## Which of the crystals of space group R-3m has the band gap we want

We're looking through 11 crystals of space group R-3m for a band gap of 1.7 eV, with a tolerance of 0.1 eV. The band gap of each candidate is calculated with r2SCAN in GPAW 26.7.0 as we go. For the structures, we used ones already relaxed with PBEsol, a separate method from the one used here.

For every candidate, we already know the mean atomic mass, listed here:

| candidate | mean atomic mass (u) |
|---|---|
| SrMgS2 | 44.01 |
| CdPbSe2 | 119.39 |
| ZnSiN2 | 30.37 |
| TiNbSi2 | 49.24 |
| In | 114.82 |
| NaRhO2 | 39.47 |
| MgGeO2 | 32.23 |
| SnPbSe2 | 120.96 |
| MgSnSe2 | 75.24 |
| In2AsP | 83.88 |
| LiAgF2 | 38.20 |

We can lean on earlier results here. For crystals of space group R-3m, a higher mean atomic mass mostly comes with a smaller band gap.

Starting with SnPbSe2, we get a band gap of 0.0 eV. This undershoots. The search turns to MgSnSe2, whose mean atomic mass is lower at 75.24 u. The result is 0.6 eV. The result lies below the target. The next candidate therefore has a lower mean atomic mass, namely LiAgF2 at 38.20 u, and gives 2.2 eV. Drawing a straight line through these two points, the target falls near a mean atomic mass of 49.78 u. Closest among the remaining crystals is TiNbSi2 (49.24 u), which gives 0.0 eV. From a straight line through the last two results, we'd want a mean atomic mass around 40.71 u. That points to NaRhO2 (39.47 u), with a result of 1.7 eV. That matches 1.7 eV, so the search ends here after five runs.